Which of 10 crystals that contain manganese has a density of 8.97 g/cm³, within 0.30 g/cm³? The density is calculated for one candidate at a time with PBEsol in the unnamed plane-wave code.

For each candidate the mean atomic mass is known beforehand:

\begin{tabular}{lrr}
\hline
candidate & structure & mean atomic mass (u) \\
\hline
Mn3Fe2Ni4Pt3 & Pm & 91.4 \\
TaMn2 & P6\_3/mmc & 96.9 \\
MnFe2Si & Heusler & 48.7 \\
Mn2Ir7 & P-31m & 161.7 \\
MnPdGe & P-62m & 78.0 \\
Mn3Fe3Sn2 & P-6m2 & 71.2 \\
TiMnCo4Si2 & P4/nmm & 49.3 \\
MnO & wurtzite & 35.5 \\
MnTe & Cmc2\_1 & 91.3 \\
NaMnP & P4/nmm & 36.3 \\
\hline
\end{tabular}

Among crystals that contain manganese, a higher mean atomic mass has mostly gone with a higher density in earlier results. The choice of candidates follows this rule.

The first calculation, of Mn2Ir7, yields 19.99 g/cm³.

To lower the result, MnPdGe, with a lower mean atomic mass of 78.0 u, is calculated next: 9.11 g/cm³.

MnPdGe gives 9.11 g/cm³, meeting the target after two runs.